Tuning the density of In4SeSO4 (P-6m2) by biaxial strain in the (0001) plane

The density of In4SeSO4 (P-6m2) should reach 7.17 g/cm³ within 0.01 g/cm³. The biaxial strain in the (0001) plane is varied to find the point. Method: LDA, program: VASP 6.6.1. The available settings are -1, -0.5, 0, +0.5 and +1 %. No others can be run.

First setting +1 %. The value comes out as 7.02 g/cm³. Current value: too low. Since stretching a crystal usually lowers its density, the search moves toward 0 %. The run at 0 % gives 7.09 g/cm³. The last two points on a straight line give about -1.14 % for the target. The run goes to -1 %, the nearest option, and gives 7.17 g/cm³. This lies within the tolerance. The search ends.